Which of these 10 crystals of space group I-42d that contain tellurium has a minimum direct gap of 1.74 eV, within 0.08 eV? To find out, I calculate the minimum direct gap for one candidate at a time with GLLB-SC in GPAW. Before these calculations, the structures had been relaxed with PBEsol. We already know the mean atomic mass of all the candidates. They are listed here:

```
candidate	mean atomic mass (u)
GaCuTe2	97.1
AlAgTe2	97.5
ZnCdTe2	108.2
AlCuTe2	86.4
LiAlTe2	72.3
MgCdTe2	98.0
LiInTe2	94.2
GaAgTe2	108.2
InCuTe2	108.4
SiTe2	94.4
```

The choice was guided by earlier results for crystals of space group I-42d that contain tellurium, where those with a higher mean atomic mass mostly had a smaller minimum direct gap.

1. Starting with AlCuTe2, the result was 2.45 eV.
2. The value is too high, so the next choice was LiInTe2, whose mean atomic mass is higher at 94.2 u. It came out at 2.62 eV.
3. Against the rule of thumb, LiInTe2 took the result further from the target. So the mean atomic mass is only part of the picture, and the search continues. Since the result is above the target, I moved to a higher mean atomic mass and took ZnCdTe2 (108.2 u), which gave 1.70 eV.

That matches the target of 1.74 eV within the tolerance, so this is the crystal I was looking for. It took three runs to find it.